I want the biaxial strain in the (001) plane at which SiGeO4 (P2_1/c) has a volume per atom of 8.644 Å³, to within 0.010 Å³. The runs are r2SCAN calculations in VASP 6.6.1. The settings available to me are 0, +0.75, +1.5 and +2.25 %, and no others.

Run 1, at 0 %, gives 8.546 Å³.

The last result is too low, and stretching a crystal usually gives it more volume. I therefore chose +0.75 % as the next setting. Result: 8.639 Å³.

That is within the tolerance, so I stop here after two runs.